We have 10 crystals that contain iron. We look for one with a formation energy of -2.6248 eV/atom, within 0.1000 eV/atom. Each candidate is calculated separately with SCAN+rVV10, using VASP 6.6.1. We already know the volume per atom of every candidate from earlier calculations. The values are as follows.

| candidate | structure | volume per atom (Å³) |
|---|---|---|
| FeO | rock salt | 9.6 |
| Hf2FeNiO6 | R3 | 11.2 |
| BiFeO3 | R3c | 12.2 |
| FeNiPd2 | P2/m | 13.2 |
| FeSe | rock salt | 17.6 |
| FeNiPt2 | P2/m | 13.2 |
| TaFePb2O6 | Pmm2 | 13.0 |
| FeCo2Ni | P2/m | 10.8 |
| FeS | rock salt | 15.3 |
| Ti2FeNiO6 | R3 | 10.1 |

To choose, we look at earlier results for crystals that contain iron. There, a higher formation energy mostly goes with a larger volume per atom.

For FeS, the first candidate, we get -0.3281 eV/atom. The result lies above the target. So we turn to Ti2FeNiO6, which has a smaller volume per atom of 10.1 Å³. Its value is -2.6457 eV/atom. This crystal meets the target of -2.6248 eV/atom. We stop after two runs.